We want to find the strain along [010] under uniaxial stress at which GeSn (Pmm2) has a density of 5.317 g/cm³, give or take 0.006 g/cm³. The runs use PBE in GPAW 26.7.0. Only the following settings are available for runs: -3, -2, -1 and 0 %.

Running at −2 % first, we obtain 5.365 g/cm³. So far the value is too high, and stretching a crystal usually lowers its density. That points to −1 % as the next setting, and it gives 5.335 g/cm³. Drawing a straight line through the last two points puts the target near −0.4 %. We run at 0 %, the closest setting we can use, and get 5.307 g/cm³. The closest result is 5.307 g/cm³, from 0 %, but it is still outside the tolerance. The target 5.317 g/cm³ lies between the results for the neighbouring settings −1 % and 0 %, and a linear estimate places it at about −0.4 %.